**Finding the pressure at which ZnS (wurtzite) reaches a target elastic constant C33**

To locate the pressure at which ZnS (wurtzite) attains an elastic constant C33 of 173 GPa within 2 GPa, we performed PBEsol calculations in VASP 6.6.1 at several settings. Within the present set of calculations, the setting can take only the values 0, 2.5, 5 and 10 GPa, and values in between are not accessible.

At 0 GPa, the starting point of the search, the result is 148 GPa. The extreme setting used in the first run produced a value that was too low, which leaves only one side of the range open. The run with 5 GPa follows and gives 173 GPa. This lies within the tolerance around the target of 173 GPa, so the search ends here after two runs.